Using VASP with r2SCAN, we calculate the mean nearest-neighbour distance of 15 crystals that contain phosphorus one at a time, until one reaches 2.2763 Å within 0.0400 Å.

The candidates and their known mean atomic masses are as follows.

| candidate | mean atomic mass (u) |
|---|---|
| AlPO4 (P2_1) | 20 |
| Ga2InSbAsP (Cm) | 80 |
| Ga6AsP5 (Cm) | 54 |
| Al4P3N (Amm2) | 27 |
| In7As6P (R3) | 92 |
| In2SbP (P4/mmm) | 96 |
| CrP (Pnma) | 41 |
| Nb2AsP (Cm) | 73 |
| Zn4Sn4SbP7 (P1) | 67 |
| B3AsPN (P3m1) | 25 |
| Al5As2P3 (C2) | 38 |
| Al3Ga3SbAs3P2 (P31m) | 58 |
| K2AgP (Cmcm) | 54 |
| GaInSbP (Pmm2) | 84 |
| CoP (WC type) | 45 |

Among crystals that contain phosphorus, a higher mean atomic mass has mostly gone with a larger mean nearest-neighbour distance in earlier results, and the search uses this as a guide.

First up is GaInSbP: 2.5304 Å. With the result too high, we turn to Zn4Sn4SbP7, which has a lower mean atomic mass (67 u). Result: 2.4248 Å. The value lies above the target. Next is Al3Ga3SbAs3P2, whose mean atomic mass of 58 u is lower, and it gives 2.4246 Å. Too high. Moving to a lower mean atomic mass, we try Ga6AsP5 (54 u) and get 2.3650 Å. Above target, so we choose a lower mean atomic mass. CoP (45 u) gives 2.2755 Å. With this result, the crystal that was looked for is found after five runs.